### Screening tin-doped crystals for a given maximum gap near the Fermi level

Among 12 tin-doped crystals, one with a maximum gap near the Fermi level of 1.01 eV, within 0.10 eV, is sought. Calculations use r2SCAN+D3(BJ)-ATM in the unnamed plane-wave code, for one candidate at a time.

Earlier calculations give the distance to the site's neighbours of each candidate. The table lists these values.

\begin{tabular}{lrrr}
\hline
candidate & crystal structure & defect & mean distance to neighbours (Å) \\
\hline
RuP3 & P-1 & Sn-doped, cell of 48 atoms & 2.44 \\
Ga4GeSb2Se & I-42m & Sn-doped, cell of 40 atoms & 2.58 \\
Sr3SiO & Imma & Sn-doped, cell of 40 atoms & 3.60 \\
Si5GeC4 & I-4 & Sn-doped, cell of 40 atoms & 2.16 \\
Al5Ga3AsP7 & R3m & Sn-doped, cell of 48 atoms & 2.53 \\
AlCu2BS4 & I-4 & Sn-doped, cell of 32 atoms & 2.54 \\
Sc4In3N7 & C2/m & Sn-doped, cell of 28 atoms & 2.23 \\
Na3VO4 & I-42m & Sn-doped, cell of 32 atoms & 1.95 \\
LiNbO3 & R-3 & Sn-doped, cell of 40 atoms & 2.07 \\
Al5In2As4P3 & R3m & Sn-doped, cell of 42 atoms & 2.63 \\
ScZnInO4 & R3m & Sn-doped, cell of 28 atoms & 2.14 \\
Sc2Ge2O7 & C2/m & Sn-doped, cell of 33 atoms & 1.94 \\
\hline
\end{tabular}

In earlier results for tin-doped crystals, the distance to the site's neighbours and the maximum gap near the Fermi level mostly move in opposite directions. A larger distance to the site's neighbours thus points to a smaller maximum gap near the Fermi level. This guides the choice. Sn-doped Sc4In3N7 is calculated first. It gives 1.75 eV. Since the result is too high, Sn-doped RuP3 comes next. Its distance to the site's neighbours of 2.44 Å is larger. The calculation gives 0.98 eV. This meets the target of 1.01 eV, so the search ends here.